The question addressed here is what strain along [001] under uniaxial stress gives BaSrZr2O6 (Amm2) an effective hole mass of 1.344 mₑ, allowing a deviation of 0.010 mₑ. It is answered by calculations with AM05 in VASP. Structural relaxation was carried out beforehand with PBEsol, and the resulting structures were used without further change. Runs can be carried out at -2.4, -1.2, 0, +1.2 and +2.4 % and at no other settings.

The value obtained at 0 %, the starting point, is 1.284 mₑ.

The result lies too low, and one run alone does not indicate the direction of change. A second calculation at −2.4 % yields 1.216 mₑ.

Fitting a straight line to the two most recent points suggests about +2.1 %. The closest setting that can be used is +2.4 %, where the result is 1.429 mₑ.

The target lies between the results at 0 % and +2.4 %, so the next run is at +1.2 %, which gives 1.338 mₑ.

The search ends at +1.2 %, where the value of 1.338 mₑ meets the target. In total, four runs were needed.

An interpolation between the runs places the exact target of 1.344 mₑ near +1.28 %.